Finding the share of Cr replaced by Al that gives Cr2CdS4 (spinel) a target volume per atom

To find the share of Cr replaced by Al that brings the volume per atom of Cr2CdS4 (spinel) to 19.77 Å³ (within 0.02 Å³), I ran a series of PBE calculations in the unnamed plane-wave code. Keep in mind that I can only compute at 0, 25, 50, 75 and 100 %.

My first run was at 25 %, which gives 19.64 Å³.

The value is below the target, and with a single point I can't tell the direction, so I tried 75 % next, which gives 19.80 Å³.

Since 25 % and 75 % bracket the target, the next run was at 50 %, between the two. That gives 19.71 Å³.

So the search ends without a match. The neighbours 50 % and 75 % straddle 19.77 Å³, and neither is close enough. I would report 75 %, which gave 19.80 Å³, and note that a linear estimate places the target near 67 %.